The search covers 10 crystals that contain carbon. The goal is a band gap within 0.200 eV of 3.570 eV, computed with PBE0@PBE in GPAW for one candidate after another. The calculations start from structures that had already been relaxed with PBEsol. Known values of mean atomic mass for all candidates:

```
candidate  structure  mean atomic mass (u)
Sn2CN4          Aea2                 43.64
GeC2O6          C222                 21.41
Si2SnCO8        P3m1                 26.24
Si2PbC3        I-4m2                 49.90
Ge2CN4          Aea2                 30.47
Si5GeC6         P31m                 23.76
Si2CN4          Aea2                 17.74
GeC           P6_3mc                 42.32
Na4SiCS6          C2                 27.03
CaSbCN           R3m                 46.96
```

Among crystals that contain carbon, a higher mean atomic mass has mostly gone with a smaller band gap in earlier results, and the search uses this.

The search starts with Si2SnCO8, which yields 5.473 eV. To bring the value down, the next choice has a higher mean atomic mass: GeC, with 42.32 u, giving 3.608 eV. The result meets the target, so this crystal ends the search.